**Search among crystals of two elements for a target Fermi velocity**

Calculations with PBE in CP2K are made for one candidate at a time to find which of 9 crystals of two elements has a Fermi velocity of 4.753 ×10⁵ m/s to within 0.090 ×10⁵ m/s. Prior to these calculations, all structures had been relaxed with PBE+D3(BJ).

The table below gives the mean atomic mass of every candidate, known in advance.

<table>
<tr><th>candidate</th><th>mean atomic mass (u)</th></tr>
<tr><td>PtTe2 (CdI2 type)</td><td>150.1</td></tr>
<tr><td>TiN (I4/mmm)</td><td>30.9</td></tr>
<tr><td>TaS2 (CdI2 type)</td><td>81.7</td></tr>
<tr><td>WSe3 (ReO3 type)</td><td>105.2</td></tr>
<tr><td>WP2 (I4/mmm)</td><td>81.9</td></tr>
<tr><td>CrN (I4/mmm)</td><td>33.0</td></tr>
<tr><td>MoN (I4/mmm)</td><td>55.0</td></tr>
<tr><td>WN (I4/mmm)</td><td>98.9</td></tr>
<tr><td>ZrTe2 (CdI2 type)</td><td>115.5</td></tr>
</table>

Earlier results for crystals of two elements show that those with a higher mean atomic mass mostly have a higher Fermi velocity. This guides the choice of candidates. The search begins with WSe3, for which the result is 5.967 ×10⁵ m/s. Since the result is above target, MoN is chosen for its lower mean atomic mass of 55.0 u. It gives 4.761 ×10⁵ m/s. MoN meets the target with 4.761 ×10⁵ m/s, after two runs.